### Finding the strain along [100] under uniaxial stress that gives Zr2CN (P4/mmm) the wanted volume per atom

The task here is to find the strain along [100] under uniaxial stress at which Zr2CN (P4/mmm) has a volume per atom of 12.759 Å³, allowing 0.008 Å³ either way. The calculations use PET-MAD-S 1.6 in UPET. The settings at which I am able to carry out runs are 0, +0.75, +1.5 and +2.25 %.

My first run is at 0 %. The result is 12.605 Å³.

My result is too low at this point. Since stretching a crystal usually gives it more volume, the next setting should be +1.5 %. It gives 12.704 Å³.

A linear estimate based on the last two runs gives about +2.33 %. Since +2.25 % is the nearest setting available, I run it and find 12.755 Å³.

This result lies within the tolerance of the target value, so no further run is needed.